## The density of Al (fcc) as a function of pressure

The question is at which pressure the density of Al (fcc) reaches 2.762 g/cm³, within 0.020 g/cm³. Calculations with PBEsol in SIESTA answer it. Calculations are available only at 0, 3, 6, 9 and 12 GPa, so the answer must be chosen from these settings.

A first calculation at 9 GPa yields 3.008 g/cm³. It is known that pressure raises the density. The present value is too high, so the search moves to 3 GPa and obtains 2.847 g/cm³. A linear estimate from the last two results puts the target at about -0.2 GPa, so the run is made at 0 GPa, the closest setting available, and gives 2.754 g/cm³. This agrees with the target of 2.762 g/cm³ within the tolerance, so the search ends after three runs.